For TaNb3N4 (R-3m), I determine with PBEsol calculations in VASP the pressure at which the mean nearest-neighbour distance comes to 2.176 Å within 0.001 Å. The settings available to me were 0, 1.5, 3 and 4.5 GPa, and I have no results in between.

I begin at 0 GPa, where I find 2.182 Å. At this point my result was too high. It is known that pressure usually brings the atoms closer together, so the next setting I chose was 1.5 GPa, and it yielded 2.179 Å. Drawing a straight line through the two most recent results, I place the target at about 3.0 GPa. The calculation at 3 GPa, the closest setting available, yields 2.176 Å. This is close enough to 2.176 Å to meet the tolerance, and I stopped there.